### SiSn (P6_3mc): lattice parameter c controlled by pressure

For SiSn (P6_3mc), the pressure is sought at which the lattice parameter c equals 20.416 Å within 0.020 Å. All runs use CHGNet 0.3.0 in the chgnet package. The data cover the settings 0, 2, 4, 6 and 8 GPa and no others.

A first calculation at 0 GPa returns 21.005 Å.

It is known that pressure usually shortens the lattice parameters. With the current value too high, the next run uses 4 GPa and yields 20.597 Å.

A straight line through the last two runs reaches the target at about 5.8 GPa. The nearest available setting is 6 GPa, which gives 20.423 Å.

Here the result is close enough to 20.416 Å to fall within the tolerance, which ends the search.